The target is a maximum atomic spin moment of 2.986 μB, within 0.050 μB, among 12 crystals that contain iron. Each candidate's maximum atomic spin moment is calculated in turn with r2SCAN in VASP 6.6.1. Previous calculations provide the mean nearest-neighbour distance for all candidates, as follows:

```
candidate   structure  mean nearest-neighbour distance (Å)
FePt             R-3m                                2.680
AlFe2Co4Si     P4/nmm                                2.421
Fe4Ni4Ir       I4/mmm                                2.485
Fe2Sn3Pb         Fmm2                                2.794
Al3Fe2         I4/mmm                                2.427
TaVFe2O8         Amm2                                1.805
FePdTe2         P-3m1                                2.773
FeAg3           Fm-3m                                2.767
LaFeCo           Imma                                2.723
La2TiFeO6       Fm-3m                                2.111
CaFeSi2O6        C2/c                                1.735
MnFe2Co          P4mm                                2.463
```

Earlier results for crystals that contain iron point to a rule that holds for most of them: a larger mean nearest-neighbour distance goes with a smaller maximum atomic spin moment. The candidates were picked on that basis.

The first candidate is La2TiFeO6, with a maximum atomic spin moment of 3.780 μB.

The result is above the target, so I took AlFe2Co4Si, with a larger mean nearest-neighbour distance of 2.421 Å. It gives 3.001 μB.

This is the crystal in question. The search is finished after two runs.